# Finding the share of In replaced by Ti that gives In2O3 (R-3c) the wanted density

For In2O3 (R-3c), I'm looking for the share of In replaced by Ti that gives a density of 6.3 g/cm³ ± 0.1 g/cm³, using PBE in VASP 6.6.1. Calculations were possible at 0, 25, 50, 75 and 100 %, and at no other settings.

Starting point 0 %, result 6.9 g/cm³.

First run: an extreme setting, and the value is too high. There is nothing further out in that direction, so the search moves the other way. 25 % gives 6.3 g/cm³.

That meets the target of 6.3 g/cm³ within the tolerance. The search is finished.